The question is at what strain along [0001] under uniaxial stress the transverse strain of CoPd (P3m1) reaches 0.7 %, to within 0.1 %. It is answered by calculations with PET-OMat-S in UPET 0.3.1. Runs can only be done at -2.4, -1.2, +1.2 and +2.4 %. Nothing in between is available.

A first calculation at −1.2 % comes out at 0.3 %. −2.4 % was chosen next because a crystal that is stretched in one direction usually shrinks across it and the last value was too low. It comes out at 0.7 %. That is within the tolerance of the target, so the search stops here after two runs.